Among 14 crystals of space group P6_222, we seek one with a formation energy of -0.374 eV/atom within 0.070 eV/atom. The formation energy is calculated for one candidate at a time with PBEsol in the unnamed code.

Earlier calculations provide the mean nearest-neighbour distance for every candidate, as summarised in the following table.

```
candidate  mean nearest-neighbour distance (Å)
SrPt2Si                                   2.55
NbGe2                                     2.66
MoC2                                      2.12
MoPb2                                     2.95
Mg2Ni                                     2.62
Al2Si                                     2.72
WSi2                                      2.56
VGe2                                      2.58
WGe2                                      2.64
SiO2                                      1.62
TaAl2                                     2.71
CrSi2                                     2.45
NbSi2                                     2.57
Al2W                                      2.64
```

As earlier results for crystals of space group P6_222 show, candidates whose mean nearest-neighbour distance is larger usually have a formation energy that is higher as well. The search is steered by this trend.

The search starts with WGe2, which gives 0.055 eV/atom. This result is too high, so a crystal with a smaller mean nearest-neighbour distance is chosen next: CrSi2, with a mean nearest-neighbour distance of 2.45 Å. It gives -0.468 eV/atom. From a straight line through the last two results, a mean nearest-neighbour distance of about 2.48 Å is expected to meet the target. The remaining candidate nearest to this is SrPt2Si, at 2.55 Å, giving -0.965 eV/atom. For SrPt2Si, the value departed from the target against expectation, so the mean nearest-neighbour distance alone does not determine the outcome. The search proceeds nonetheless. With the result too low, VGe2 is selected for its larger mean nearest-neighbour distance (2.58 Å). Its calculated value is -0.268 eV/atom. The value lies above the target. The next candidate, WSi2, has a smaller mean nearest-neighbour distance of 2.56 Å and gives -0.382 eV/atom. This crystal is therefore the one sought, and the search ends after five runs.